Finding the share of Cd replaced by Mg at which CdO (zinc blende) reaches a target lattice parameter a

Question: at which share of Cd replaced by Mg does the lattice parameter a of CdO (zinc blende) reach 4.95 Å, within 0.03 Å? Calculations with PBEsol in VASP 6.6.1 answer it. Runs are possible only at 0, 25, 50, 75 and 100 %.

We start at 100 % and get 4.57 Å. The opening run takes an extreme setting. Its value comes out too low, so only the settings on one side stay in play. Next is 50 %, which gives 4.81 Å. A linear estimate places the target at about 21 %. Since 25 % is the nearest available setting, the next run uses it and gives 4.94 Å. At 25 %, with 4.94 Å, the target of 4.95 Å is met. The search takes three runs.